# The band gap of crystals of space group P-43m: locating a chosen value

Among 9 crystals of space group P-43m, the aim is to find one with a band gap of 2.432 eV, within 0.100 eV, by calculating the band gap with HSE06 in VASP 6.6.1 for one candidate after another. Structural relaxation preceded these calculations and was done with PBE. For every candidate the mean atomic mass is already known, as listed below.

| candidate | mean atomic mass (u) |
|---|---|
| Si5Sn3 | 62 |
| Zn4TeS3 | 61 |
| Mg3CdSe4 | 63 |
| Be4Se3S | 38 |
| Cu3AgBr4 | 77 |
| GaIn3Bi4 | 156 |
| In4SbAs3 | 101 |
| Mg4Te3Se | 70 |
| Ga4AsP3 | 56 |

The choice is guided by earlier results for crystals of space group P-43m: in these, a higher mean atomic mass mostly comes with a smaller band gap.

Calculated first, GaIn3Bi4 gives 0.000 eV.

With the result below the target, Cu3AgBr4 is chosen for its lower mean atomic mass of 77 u. It gives 2.063 eV.

On a straight line through the two latest results, the target lies near a mean atomic mass of 63 u. Among the remaining candidates, Mg3CdSe4 (63 u) is closest and yields 2.898 eV.

A straight line through the last two results puts the target at a mean atomic mass of about 71 u. Of those left, Mg4Te3Se comes nearest (70 u), and it gives 2.886 eV.

No crystal was found. According to the guiding rule and the values computed so far, the wanted structure should have a mean atomic mass between 70 u and 77 u, but no untried candidate has a value in that range. The closest result was the 2.063 eV obtained for Cu3AgBr4.